Finding the biaxial strain in the (10-10) plane at which TaVMo2C4 (R3m) reaches a target density

Goal: find the biaxial strain in the (10-10) plane that gives TaVMo2C4 (R3m) a density of 9.747 g/cm³, to within 0.040 g/cm³. Method: PBE in VASP. The available settings are -4.5, -3, -1.5 and 0 %. No other values can be run.

The search begins at -1.5 %, where the value is 9.677 g/cm³. We try -4.5 % next, because the value is too low and stretching a crystal usually lowers its density. The run gives 10.006 g/cm³. The results at -4.5 % and -1.5 % bracket the target. We try -3 %, which lies between them. The value is 9.852 g/cm³. The neighbours -3 % and -1.5 % enclose the target of 9.747 g/cm³. Still, neither result is within the tolerance. The best available setting is -1.5 %, with 9.677 g/cm³. A linear estimate places the target at roughly -2.1 %.